Which of the films with (100) faces had the electron affinity we wanted

We had 12 films with (100) faces and wanted one with an electron affinity of 4.72 eV, give or take 0.06 eV. Each candidate took its own r2SCAN calculation in the unnamed code, one after the other.

Here is the band gap for each candidate, as known from earlier calculations.

| candidate | crystal structure | film | band gap (eV) |
|---|---|---|---|
| AlGa2In3P6(100) | C2 | 18.0 Å | 1.5 |
| Cu2GeSe2S(100) | Cmc2_1 | 17.3 Å | 0.5 |
| Ag2S3(100) | Fdd2 | 9.0 Å | 1.1 |
| Ca2PtO4(100) | Pbam | 14.3 Å | 0.8 |
| Si2Ge3C(100) | Imm2 | 9.1 Å | 0.2 |
| In5Sb2P3(100) | Imm2 | 6.5 Å | 0.8 |
| LiSiNO(100) | Pca2_1 | 13.1 Å | 4.2 |
| SrZrTiPbO6(100) | I-4 | 11.4 Å | 2.9 |
| ZnHgSe2(100) | Pna2_1 | 10.7 Å | 1.2 |
| WSiO4(100) | Cmmm | 6.4 Å | 0.3 |
| ZnCd2Te3(100) | Imm2 | 8.9 Å | 2.0 |
| GaIn4Bi3As2(100) | I-4m2 | 9.2 Å | 0.2 |

The choice was guided by earlier results for films with (100) faces, where those with a larger band gap mostly had a smaller electron affinity. Our first calculation was for Ag2S3(100) and gave an electron affinity of 4.65 eV. To bring the value up, the next pick had a smaller band gap. It was Ca2PtO4(100), whose band gap was 0.8 eV, and the result was 3.59 eV. Ca2PtO4(100) broke the rule of thumb and moved away from the target, so more than band gap was at play. The search went on. Since the result was below the target, we moved to a smaller band gap and took Si2Ge3C(100) (0.2 eV), which gave 4.84 eV. From the last two results, a straight line gave about 0.3 eV as the band gap to aim for. Among the remaining crystals WSiO4(100) was closest, at 0.3 eV, and it gave 4.74 eV. That matched the target of 4.72 eV, and the search ended after four runs.